The question was at which shear strain between [001] and [110] the band gap of SiO2 (P4_12_12) reached 5.774 eV, within 0.004 eV. We answered it with PBEsol+D3 calculations in SIESTA 5.4.2. Before these calculations, the structures were relaxed with HSE06. Runs were possible only at 0, +1.5, +3 and +4.5 %.

The search began at 0 %, which gave 5.786 eV. The first run had used the setting at one end of the range. Its result was too high. Only settings on one side were left. The next was +3 %. It gave 5.739 eV.

The runs at 0 % and +3 % bracketed the target. The next run was at +1.5 %, in between. It gave 5.776 eV. The result was close enough to the target of 5.774 eV. The search ended after three runs.